Using PET-OMat-S in UPET, I calculate the Young's modulus of one candidate at a time, looking among 9 crystals that contain tantalum for a value of 334 GPa within 10 GPa.

The table below lists the formation energy of every candidate, taken from earlier calculations.

```
candidate    structure  formation energy (eV/atom)
TiTaCN            Pmm2                      −0.759
Hf2TiTaSi4        Pmmm                      −0.401
TaNbN2           P-3m1                      −0.955
Ta3Cu       Cu3Au type                       0.130
Ta3Nb4W2Mo        Amm2                      −0.042
TaCu3Se4         I-42m                      −0.339
TiTaCo9W          P3m1                      −0.199
TiTaSi2         Pmc2_1                      −0.618
TaNb7C2N2           Pm                      −0.668
```

Earlier results for crystals that contain tantalum show that those with a higher formation energy mostly have a lower Young's modulus. I use this to guide the choice.

1. First, Ta3Cu: 75 GPa.
2. Too low. I pick TiTaSi2, with a lower formation energy of −0.618 eV/atom, and get 248 GPa.
3. The result is below the target. Next is TiTaCN, whose formation energy is lower at −0.759 eV/atom. It gives 340 GPa.

This is the crystal I was looking for, so the search ends here.